We ask at which share of Zn replaced by Mg the mean nearest-neighbour distance of Zn6TeSe3S2 (Pm) reaches 2.4307 Å, within 0.0060 Å. We answer this with PBEsol calculations in VASP 6.6.1. Calculations are available only at 0, 16.7, 50, 83.3 and 100 %.

At 16.7 %, the first calculation yields 2.4014 Å.

The first value is too low. To learn which way to move, we run at 50 %. This gives 2.4326 Å.

The search is complete after two runs, as this result lies within the tolerance.

Between the runs, interpolation gives about 48.0 % for exactly 2.4307 Å.